At which pressure does the lattice parameter a of HfTiSiGeO8 (I-4m2) reach 6.490 Å, within 0.010 Å? Calculations with PBEsol in VASP 6.6.1 answer this. At settings other than 0, 5, 10 and 20 GPa, no runs can be done.

Starting at 20 GPa yields 6.268 Å. It is known that pressure usually shortens the lattice parameters. With the current value too low, that points to 10 GPa, and the run there gives 6.365 Å. Drawing a straight line through the last two points puts the target near −2.9 GPa, so 0 GPa comes next and gives 6.489 Å. This falls within the tolerance, so the search for 6.490 Å ends with three runs.

All runs described above are listed below in the order in which they were made.

\begin{tabular}{lr}
\hline
pressure (GPa) & a (Å) \\
\hline
20 & 6.268 \\
10 & 6.365 \\
0 & 6.489 \\
\hline
\end{tabular}